**Looking for the right transverse speed of sound among crystals of space group P4/mmm that contain iridium**

Among 14 crystals of space group P4/mmm that contain iridium, the aim is one with a transverse speed of sound of 2.59 km/s, give or take 0.06 km/s. The transverse speed of sound is calculated with MACE-MPA-0 in MACE 0.3.16 for one candidate after another. Each candidate's volume per atom has been calculated before, and the values are listed below.

| candidate | volume per atom (Å³) |
|---|---|
| Al2RhIr | 13.57 |
| TaCo2Ir | 13.23 |
| Co2NiIr | 12.08 |
| Ga2CoIr | 13.31 |
| PdIr | 14.70 |
| IrRu | 14.20 |
| AlInIr6 | 15.12 |
| TiTaIr2 | 15.44 |
| Ba2TaIrO6 | 14.06 |
| TiIr2W | 14.88 |
| HfIr | 17.44 |
| Sr2TiIrO6 | 12.52 |
| AlGaIr2 | 13.91 |
| NiIrSn4 | 21.34 |

Guided by earlier results for crystals of space group P4/mmm that contain iridium, the search relies on the finding that those with a larger volume per atom mostly show a lower transverse speed of sound.

A calculation for Sr2TiIrO6 opens the search and yields 3.31 km/s. Too high, then. Next is AlInIr6, whose volume per atom of 15.12 Å³ is larger, and it yields 2.42 km/s. By a linear estimate from the last two results, the target lies near a volume per atom of 14.62 Å³. The closest remaining candidate is PdIr, at 14.70 Å³, which yields 2.55 km/s. This is the crystal the search was looking for, found after three runs.